At which biaxial strain in the (110) plane does the volume per atom of V (bcc) come to 13.325 Å³, to within 0.005 Å³? This question is addressed through r2SCAN calculations carried out in VASP. It should be noted that results can be obtained only at 0, +0.5, +1 and +1.5 %.

The initial run was made at 0 % and produced 13.291 Å³. The value obtained so far is too low. Since stretching a crystal usually gives it more volume, the next run was made at +1 %, which gives 13.356 Å³. A linear estimate from the last two results places the target at about +0.52 %. The run was made at +0.5 %, the closest setting available, and yielded 13.325 Å³. The result is within the tolerance, so no further runs are required.